Determination of the strain along [001] under uniaxial stress at which Zn2GeSnO6 (C2/m) attains a specified minimum direct gap

Which strain along [001] under uniaxial stress gives Zn2GeSnO6 (C2/m) a minimum direct gap of 1.603 eV, to a tolerance of 0.009 eV? Runs with PBE in CP2K 2026.2 settle the question. The calculations start from structures relaxed beforehand with r2SCAN. Runs can be performed only at -2, -1, 0, +1 and +2 %.

The initial run is made at 0 % and gives 1.566 eV.

This is too low, and a single run cannot show which way to move, so a second run is made at +2 %. It gives 1.449 eV.

Drawing a straight line through the two latest results gives roughly -0.6 %. The run is made at -1 %, the nearest available, and returns 1.601 eV.

The result meets the target within the tolerance, and the search stops here, after three runs.

The following table gives every run, in the sequence in which it was performed.

| strain (%) | minimum direct gap (eV) |
|---|---|
| 0 | 1.566 |
| 2 | 1.449 |
| -1 | 1.601 |